At which strain along [100] under uniaxial stress does Ti3TaSi4 (Pmmm) attain a volume per atom of 15.105 Å³, within 0.009 Å³? PET-OMat-S calculations in UPET address this. Runs are available at -3, -1.5, 0, +1.5 and +3 % and at no intermediate values.

A first calculation at 0 % returns 15.033 Å³.

Because stretching a crystal usually gives it more volume, a result that is too low points to +3 % as the next setting. This run gives 15.124 Å³.

The target lies between the results at 0 % and +3 %, so +1.5 % is next. It gives 15.079 Å³.

Since neither +1.5 % nor +3 % gives a result within the tolerance, no setting is found, even though these neighbours bracket the target of 15.105 Å³. The closest is +3 %, at 15.124 Å³. By linear interpolation, the target corresponds to about +2.4 %.

All runs described above are listed below in the order in which they were performed.

```
strain (%)  volume per atom (Å³)
0                         15.033
3                         15.124
1.5                       15.079
```